We seek the biaxial strain in the (0001) plane for which the volume per atom of Sc2InN3 (P-3m1) equals 11.88 Å³ within 0.03 Å³. The calculations are done with PBE using GPAW. Only the settings -0.8, 0, +0.8 and +1.6 % were available for the runs.

We begin at 0 %. The result is 11.94 Å³.

The result so far is too high. It is known that stretching a crystal usually gives it more volume. The next run therefore uses -0.8 %. It gives 11.80 Å³.

The settings -0.8 % and 0 % are neighbours, and their results bracket the target of 11.88 Å³. Both results miss the tolerance. The closest result, 11.94 Å³, comes from 0 %. Interpolating linearly between the two gives an estimate of about -0.34 %.